Volume per atom of Zr3HfN4 (Cmmm) as a function of biaxial strain in the (010) plane

The question is which biaxial strain in the (010) plane gives Zr3HfN4 (Cmmm) a volume per atom of 11.89 Å³, allowing 0.03 Å³. It is settled by PBE calculations in VASP. Of all possible settings, only -1.6, -0.8, 0, +0.8 and +1.6 % are covered by calculations.

The search begins at 0 %, with a result of 12.02 Å³. It is known that stretching a crystal usually gives it more volume. With the current value too high, the next run uses -1.6 % and yields 11.71 Å³. A straight line through the last two runs reaches the target at about -0.67 %. The nearest available setting is -0.8 %, which gives 11.87 Å³. That result meets the target of 11.89 Å³ within the tolerance, so no further runs are needed.